# Which share of Ce replaced by Zr yields the wanted lattice parameter a in CeAs (rock salt)

Which share of Ce replaced by Zr gives CeAs (rock salt) a lattice parameter a of 5.9305 Å? A deviation of up to 0.0070 Å is accepted. The lattice parameter a is calculated with MACE-MPA-0 in MACE. Only 0, 6.25, 12.5 and 25 % are open to calculation.

A first calculation at 25 % gives 5.8264 Å. The value from the first run is too low. That run used an extreme setting, so every remaining setting lies on one side. We try 12.5 % next and get 5.8907 Å. A straight line through the last two results points to 4.8 %. The nearest setting we can use is 6.25 %. It gives 5.9296 Å. This meets the target, 5.9305 Å, within the tolerance. The search took three runs.